Adjusting the share of N replaced by P to reach a target density in YAl3N4 (Cm)

The task was to determine the share of N replaced by P that brings the density of YAl3N4 (Cm) to 3.391 g/cm³ within 0.060 g/cm³. I used vdW-DF-C09 in SIESTA for this. Runs are possible only at the following settings: 0, 25, 50, 75 and 100 %.

I began at 100 %, which gave 2.637 g/cm³. 50 % was tried next, because the first run, made at the end of the range of settings, gave a value that was too low and left candidates on one side only. It gave 3.271 g/cm³. Since the last step helped but did not go far enough, I continued to 25 %, which gave 3.564 g/cm³. The target of 3.391 g/cm³ falls between the results for the neighbouring settings 25 % and 50 %. Since neither result is within the tolerance, no setting qualifies. The best available is 50 %, with 3.271 g/cm³, and a linear estimate between the two results gives about 40 %.